The task is to identify, from 8 films with (10-10) faces, a crystal whose minimum direct gap equals 3.332 eV within 0.040 eV. I proceed candidate by candidate, calculating the minimum direct gap with HSE06 in the unnamed code.

The table below gives the mean nearest-neighbour distance for each candidate, as obtained in earlier calculations.

| candidate | crystal structure | film | mean nearest-neighbour distance (Å) |
|---|---|---|---|
| AlAgO2(10-10) | P6_3/mmc | 7.5 Å | 1.9284 |
| Mg3N2(10-10) | P6_3/mmc | 9.0 Å | 2.0397 |
| In2S3(10-10) | R-3c | 5.7 Å | 2.4196 |
| K2Ge2Pb2O7(10-10) | P-3 | 15.0 Å | 1.9625 |
| AlCuO2(10-10) | P6_3/mmc | 4.9 Å | 1.8326 |
| CsIBr2(10-10) | R-3m | 11.1 Å | 2.9524 |
| SrNiO3(10-10) | P6_3mc | 13.9 Å | 1.9894 |
| ZrGe2O6(10-10) | P-31m | 12.7 Å | 1.8563 |

In earlier results for films with (10-10) faces, the mean nearest-neighbour distance and the minimum direct gap have mostly moved in opposite directions, a larger mean nearest-neighbour distance going with a smaller minimum direct gap. I follow this trend in picking the next candidate. The first candidate is AlAgO2(10-10), with a minimum direct gap of 3.634 eV. The result is above the target. Moving to a larger mean nearest-neighbour distance, I took SrNiO3(10-10), at 1.9894 Å, which gives 3.339 eV. This crystal is the one sought, and two runs were enough to find it.